This search concerns MoN (WC type): which biaxial strain in the (0001) plane gives a minimum optical phonon frequency of 486 cm⁻¹, within 3 cm⁻¹? Each run is a PBEsol calculation in the unnamed code. We can only run the calculations at 0, +0.8, +1.6 and +2.4 %.

First setting: 0 %. Result: 507 cm⁻¹. The value from the first run, made at the extreme setting, is too high. With only one direction left, we take +0.8 % next. The result is 495 cm⁻¹. A linear estimate based on the last two runs gives +1.40 %. Next is +1.6 %, the closest available setting, with a result of 480 cm⁻¹. The target of 486 cm⁻¹ lies between the results for +0.8 % and +1.6 %, which are neighbouring settings, but neither result is within the tolerance. The closest is +1.6 %, with 480 cm⁻¹. A straight line between the two results reaches the target at about +1.28 %.